The search concerns 14 crystals of three elements. The aim is to find one with a transverse speed of sound of 2.698 km/s ± 0.090 km/s, calculating the candidates one at a time with SevenNet-l3i5 in SevenNet 0.13.0.

The candidates and their known mean atomic masses are listed here.

| candidate | mean atomic mass (u) |
|---|---|
| CoIrSi (P6_3/mmc) | 93.08 |
| BiSbTe3 (Cc) | 142.71 |
| YAlO3 (P3m1) | 32.78 |
| ZrPtGe (half-Heusler) | 119.64 |
| AlNiRu2 (Heusler) | 71.95 |
| NbCrC (P3m1) | 52.30 |
| ZrSiC2 (P6_3mc) | 35.83 |
| ZnCdO2 (P-4m2) | 52.45 |
| Hf4TiC5 (R-3m) | 82.19 |
| ZnCoTe2 (P-3m1) | 94.88 |
| Sc2CdTe4 (I-4) | 101.82 |
| CoNiO3 (R3c) | 33.12 |
| NaTaP2 (R-3m) | 66.47 |
| Ag2ClF (P4/mmm) | 67.55 |

Among crystals of three elements, a higher mean atomic mass has mostly gone with a lower transverse speed of sound in earlier results. The choice of candidates follows this.

Sc2CdTe4 is calculated first and gives a transverse speed of sound of 1.332 km/s. The value lies below the target. Next comes NbCrC, which has a lower mean atomic mass, namely 52.30 u, and gives 2.685 km/s. This crystal fulfils the condition. The search ends after two runs.